Calculations with the unnamed plane-wave code, using PBEsol, are employed to determine the share of Ta replaced by V at which the maximum gap near the Fermi level of Ta2O5 (Pmmn) equals 1.68 eV to within 0.04 eV. Calculations are, however, available only at 0, 6.25, 12.5 and 25 %, so the answer must be drawn from these settings alone.

The first run, at 12.5 %, gives 1.57 eV.
The result lies below the target, but one run cannot indicate the direction to move. A second run at 6.25 % gives 1.66 eV.
As this is within the tolerance of the target, the search is complete, having required two runs in all.